The goal was to identify which of 9 crystals that contain nickel has a Fermi velocity of 6.224 ×10⁵ m/s to within 0.100 ×10⁵ m/s. For this purpose, the Fermi velocity was calculated with PBEsol in GPAW, one candidate after another. The table below lists the volume per atom of each candidate, as known from earlier calculations.

| candidate | volume per atom (Å³) |
|---|---|
| CoNiCuSn (F-43m) | 12.8 |
| MnFeNi (P3m1) | 10.3 |
| InNiAg2 (P3m1) | 16.4 |
| Al2CoNi (Cm) | 11.8 |
| ZnNi (R-3m) | 11.6 |
| CoNiCuRu (I-4m2) | 11.3 |
| NbGaNi2 (Heusler) | 12.9 |
| CdNiTe2 (R-3m) | 22.1 |
| Mn2NiPt (Cmmm) | 13.3 |

Earlier results for crystals that contain nickel link a larger volume per atom to a higher Fermi velocity in most cases, and this tendency served as a guide in choosing among them.

The initial calculation, for InNiAg2, gives 5.433 ×10⁵ m/s. This is below the target, so we turned to a crystal with a larger volume per atom, namely CdNiTe2 (22.1 Å³), which gives 6.227 ×10⁵ m/s. With agreement within the tolerance, this crystal is the one sought, found after two runs.